## Setting the minimum direct gap of SiC (wurtzite) by adjustment of the pressure

To find the pressure that brings the minimum direct gap of SiC (wurtzite) to 3.900 eV within 0.007 eV, a series of PBEsol calculations was run in Quantum ESPRESSO. Calculations are, however, available only at 0, 5, 10, 15 and 20 GPa, so the answer must be drawn from these settings alone.

The calculation at 0 GPa returns 3.859 eV. 5 GPa is taken next, because the first run, made at the outermost setting, returned a value that was too low and so left only one direction open. The value at 5 GPa is 3.900 eV. As this is within the tolerance of the target, the search is complete, having required two runs in all.